## Identification of a crystal with a given band gap among crystals of four elements

The search concerned 8 crystals of four elements. A band gap of 2.02 eV, with a tolerance of 0.08 eV, was to be found, and the candidates were calculated one at a time at the PBE level with Quantum ESPRESSO. All structures had been relaxed previously, using PBEsol.

The table below gives the previously known mean atomic mass of each candidate.

```
candidate           mean atomic mass (u)
AlIn6Sb5As2 (R3m)                  105.3
Ca2HfMnBi4 (P-4m2)                 143.7
ZrHf3Ti2N6 (Pm)                     67.2
Zr2InAuO6 (Pmm2)                    59.0
Sc2ZrPbO6 (P4/mmm)                  48.4
Mg2AgBiO4 (Pmc2_1)                  53.7
CaAuPdSi2 (I-4m2)                   79.9
ZrTiSi2O8 (P1)                      26.9
```

The selection is guided by earlier results for crystals of four elements, in which a higher mean atomic mass mostly went with a smaller band gap.

1. A first calculation for ZrHf3Ti2N6 gave 0.00 eV.
2. A result below the target was obtained, so ZrTiSi2O8 was selected, having a lower mean atomic mass of 26.9 u. The calculation gave 4.24 eV.
3. Drawing a straight line through the previous two results pointed to a mean atomic mass of about 48.0 u. Among those left, Sc2ZrPbO6 (48.4 u) was closest. Its result was 0.97 eV.

The search was ended without a match. From the results obtained so far and the rule by which the search was guided, the mean atomic mass of the wanted crystal is expected to lie between 26.9 u and 48.4 u, but none of the untried candidates falls in that interval. The closest result was obtained for Sc2ZrPbO6, with 0.97 eV.